# Screening oxygen-doped crystals that contain nitrogen by substitution energy

Here the search runs over 11 oxygen-doped crystals that contain nitrogen. The aim is a substitution energy of 1.09 eV, within 0.20 eV, and each candidate is calculated separately with LDA in VASP.

We begin from the distance to the site's neighbours of the candidates, available from earlier calculations and listed below.

| candidate | crystal structure | defect | mean distance to neighbours (Å) |
|---|---|---|---|
| YSc2AlN4 | Pmmm | O-doped, cell of 32 atoms | 2.26 |
| BN | wurtzite | O-doped, cell of 36 atoms | 1.65 |
| Ti2CN | R-3m | O-doped, cell of 28 atoms | 2.17 |
| Si3N4 | P31c | O-doped, cell of 28 atoms | 1.81 |
| AlGaB2N4 | P3m1 | O-doped, cell of 32 atoms | 1.43 |
| TiMoN2 | P-6m2 | O-doped, cell of 36 atoms | 2.15 |
| Si9Ge3N16 | P1 | O-doped, cell of 28 atoms | 1.81 |
| ScAlInN3 | P3m1 | O-doped, cell of 24 atoms | 2.20 |
| ZnGeN2 | R3m | O-doped, cell of 28 atoms | 2.06 |
| HfTaN2 | P-6m2 | O-doped, cell of 36 atoms | 2.24 |
| TaNbVN3 | P3m1 | O-doped, cell of 24 atoms | 2.16 |

Among oxygen-doped crystals that contain nitrogen, a larger distance to the site's neighbours has mostly gone together with a lower substitution energy in earlier results, and the search makes use of this. For O-doped BN, the first candidate, the calculation gives a substitution energy of 2.93 eV. Too high. Following the rule of thumb, we choose O-doped Si3N4, whose distance to the site's neighbours of 1.81 Å is larger, and find 1.10 eV. The result meets the target of 1.09 eV within the tolerance, and this crystal is the one sought.